Runs with GFN1-xTB in tblite are used to find the biaxial strain in the (001) plane that brings the minimum optical phonon frequency of B2AsN (P-4m2) to 302.9 cm⁻¹, within 1.0 cm⁻¹. The choice is limited to 0, +0.5, +1 and +1.5 %, since runs are possible only there.

Starting at 0 %, the value is 310.6 cm⁻¹. At the first setting, which lies at one end of those available, the value is too high. It follows that the next candidate is +0.5 %. This run gives 306.7 cm⁻¹. Through the last two results, a straight line meets the target at about +0.99 %, so the next run is at +1 %. It gives 300.9 cm⁻¹. Between +0.5 % and +1 % no further setting exists, although the target of 302.9 cm⁻¹ falls between their results. Neither is close enough. +1 % comes closest, at 300.9 cm⁻¹, and a straight line through both results reaches the target at roughly +0.83 %.